Finding the biaxial strain in the (110) plane that gives CoNiPd2 (P4/mmm) a chosen density of states near the Fermi level

The question is which biaxial strain in the (110) plane gives CoNiPd2 (P4/mmm) a density of states near the Fermi level of 1.653 states/eV per atom, with a tolerance of 0.008 states/eV per atom. Runs with PBE in VASP settle it. The calculations cover only the settings -1.5, 0, +1.5 and +3 %.

We start the search at +1.5 %, which gives 1.592 states/eV per atom. The result lies below the target. Since a single run does not show the direction, we try -1.5 % next and obtain 1.493 states/eV per atom. A straight line through the two latest runs meets the target near +3.3 %. The closest setting on offer is +3 %. It returns 1.649 states/eV per atom. This lies within the tolerance, and the search ends after three runs.

The following table lists every run described above, in the order in which it was made.

| strain (%) | DOS within 0.2 eV of the Fermi level (states/eV per atom) |
|---|---|
| 1.5 | 1.592 |
| -1.5 | 1.493 |
| 3 | 1.649 |